The biaxial strain in its plane at which MoTeSe (single layer) attains a given mean nearest-neighbour distance

To determine the biaxial strain in its plane at which MoTeSe (single layer) attains a mean nearest-neighbour distance of 2.6498 Å, within 0.0020 Å, a series of Stillinger-Weber calculations was carried out in LAMMPS. Only the settings 0, +1, +2 and +3 % can be examined, as the runs are restricted to these values.

At 0 %, the initial run yields 2.6109 Å. It is known that stretching a crystal usually moves its atoms apart. As the result so far was too low, the search continued with +1 %, yielding 2.6245 Å.

According to a linear estimate from the last two runs, the target lies near +2.9 %. At +3 %, the nearest setting available, the calculation yields 2.6512 Å. This is close enough to the target of 2.6498 Å, and the search ended after three runs.

A summary of every run described above, listed in chronological order, is provided in the table below.

```
strain (%)  mean nearest-neighbour distance (Å)
0                                        2.6109
1                                        2.6245
3                                        2.6512
```